## Data on crystals that contain indium: selection by minimum direct gap

Which of 15 crystals that contain indium has a minimum direct gap of 1.902 eV, within 0.090 eV? The minimum direct gap is calculated for one candidate at a time, with r2SCAN+rVV10 in VASP. The structures used here were obtained beforehand by relaxation with r2SCAN.

Below, the mean atomic mass, already known for every candidate, is listed.

| candidate | structure | mean atomic mass (u) |
|---|---|---|
| NaSrIn3P4 | P-43m | 64.33 |
| LuInN2 | I4_1/amd | 79.45 |
| AlGaIn2O6 | Cm | 42.23 |
| NaInO2 | I-42d | 42.45 |
| AlGa4In3As8 | Pm | 78.11 |
| Ga2In6Te7S | Amm2 | 109.60 |
| Sc3AlIn3N7 | Cm | 43.17 |
| GaInCdSe4 | P222 | 87.55 |
| Ga3In2N5 | R3m | 50.88 |
| GaIn3N4 | P3m1 | 58.78 |
| ScGaIn2N4 | I-4m2 | 50.04 |
| NaInS2 | I-42d | 50.48 |
| In3As2P | I-4m2 | 87.55 |
| AlGa2In2P5 | R3m | 55.09 |
| AlIn3Sb4 | P3m1 | 107.31 |

The choice was guided by earlier results for crystals that contain indium, in which the minimum direct gap is mostly smaller where the mean atomic mass is higher.

For the first candidate, AlGa4In3As8, a value of 0.289 eV is found. A crystal with a lower mean atomic mass is required, as the last value is too low. AlGaIn2O6, whose mean atomic mass is 42.23 u, yields 2.541 eV. The straight line through the two latest results indicates a mean atomic mass of about 52.41 u. Among those left, Ga3In2N5, at 50.88 u, is nearest. It yields 0.480 eV. A straight line through the last two results puts the target at a mean atomic mass of about 44.91 u. Of the remaining candidates, Sc3AlIn3N7 comes closest with 43.17 u, and it gives 1.746 eV. With the result too low, NaInO2 is taken next, as its mean atomic mass of 42.45 u is lower. It gives 1.867 eV. The target of 1.902 eV is matched within the tolerance by this crystal, and the search was closed after five runs.